# Share of Se replaced by P required for a target maximum gap near the Fermi level in SiSeS (P1)

The aim is to find the share of Se replaced by P at which the maximum gap near the Fermi level of SiSeS (P1) reaches 1.421 eV, within 0.060 eV. This is determined from PBE calculations in CP2K. Geometries come from a prior relaxation with PBEsol. Only the following settings can be computed: 0, 8.33, 12.5 and 25 %.

A first run at 0 % yields 2.662 eV.

The first run used the setting at one end of the range. Its value was too high. Only settings on one side are left, so 12.5 % is next. It gives 1.750 eV.

The change was in the right direction but too small. A run further on, at 25 %, gives 1.459 eV.

With this result the target of 1.421 eV is met within the tolerance, after three runs in total.

The following table gives every run described above, in chronological order.

```
share replaced (%)  max. gap near the Fermi level (eV)
0                                                2.662
12.5                                             1.750
25                                               1.459
```